Films that contain nitrogen: identification of a crystal with a target ionisation energy

To identify a crystal with an ionisation energy of 4.759 eV (tolerance 0.100 eV) among 10 films that contain nitrogen, candidates were calculated sequentially with PBEsol in GPAW 26.7.0. Values of band gap for each candidate, from earlier calculations, are listed below.

<table>
<tr><th>candidate</th><th>crystal structure</th><th>film</th><th>band gap (eV)</th></tr>
<tr><td>AlBN2(11-20)</td><td>P3m1</td><td>8.6 Å</td><td>2.74</td></tr>
<tr><td>NbNO(100)</td><td>I4_1md</td><td>3.9 Å</td><td>1.84</td></tr>
<tr><td>AlIn2P2N(11-20)</td><td>P3m1</td><td>5.8 Å</td><td>0.64</td></tr>
<tr><td>Al3AsPN(11-20)</td><td>P3m1</td><td>7.3 Å</td><td>1.25</td></tr>
<tr><td>YScInN3(010)</td><td>Imm2</td><td>7.0 Å</td><td>1.16</td></tr>
<tr><td>YN(001)</td><td>rock salt</td><td>7.3 Å</td><td>0.23</td></tr>
<tr><td>GaAlN2(11-20)</td><td>R3m</td><td>6.3 Å</td><td>2.10</td></tr>
<tr><td>AlN(110)</td><td>zinc blende</td><td>10.8 Å</td><td>2.56</td></tr>
<tr><td>MgSiN2(11-20)</td><td>P3m1</td><td>9.3 Å</td><td>1.76</td></tr>
<tr><td>SiGeN2O(001)</td><td>P2_1</td><td>14.4 Å</td><td>2.79</td></tr>
</table>

Earlier results for films that contain nitrogen show that those with a larger band gap mostly have a higher ionisation energy. This guides the choice of candidates.

NbNO(100) is calculated first and gives 6.841 eV.

Above target. Next is YN(001), with a smaller band gap (0.23 eV). Result: 3.212 eV.

From a straight line through the two most recent results, the target lies at a band gap of about 0.92 eV. The next run is therefore YScInN3(010) (band gap 1.16 eV), giving 3.921 eV.

Below target. Next is MgSiN2(11-20), with a larger band gap (1.76 eV). Result: 4.726 eV.

This crystal is the one sought, and the search ends.